# Finding the pressure at which ZrWMoO8 (Cm) reaches a target volume per atom

For ZrWMoO8 (Cm), which pressure brings the volume per atom to 13.42 Å³? We accept a result within 0.20 Å³. Calculations are done with PBEsol, using Quantum ESPRESSO. Only 0, 3, 6 and 12 GPa can be used as settings.

The first run is at 0 GPa. It gives 16.53 Å³. We try 3 GPa next, because the value is too high and pressure lowers the volume per atom. The run gives 13.39 Å³. Close enough. The search stops after two runs.